Among 14 crystals of space group P4mm, which one reaches a formation energy of -1.8369 eV/atom within 0.0800 eV/atom? PBEsol calculations in Quantum ESPRESSO test one candidate at a time. The table gives the mean nearest-neighbour distance of the candidates, known from earlier calculations.

```
candidate   mean nearest-neighbour distance (Å)
TiCoCu2                                  2.4478
TiAlCuAg                                 2.6312
FeCo3Ni3Pt                               2.4758
BaTaNO2                                  2.1272
Ta2CuRu                                  2.6391
MoSiGe                                   2.6107
YSc4AlN6                                 2.1423
WMoO6                                    1.8142
Ru4GeP                                   2.3220
LiNbS3                                   2.3266
Ca2LaPC                                  2.4661
Ti2CuAg                                  2.6583
MnFeCoNi                                 2.4062
TiAlCoAg                                 2.5464
```

For crystals of space group P4mm, earlier results link a larger mean nearest-neighbour distance to a higher formation energy in most cases. The choice of the next candidate follows this trend.

The calculation for Ta2CuRu comes first and yields -0.1114 eV/atom. To lower the result, a crystal with a smaller mean nearest-neighbour distance is taken: YSc4AlN6 (2.1423 Å). Its result is -1.8149 eV/atom. This crystal meets the target of -1.8369 eV/atom within the tolerance and is the one that was looked for.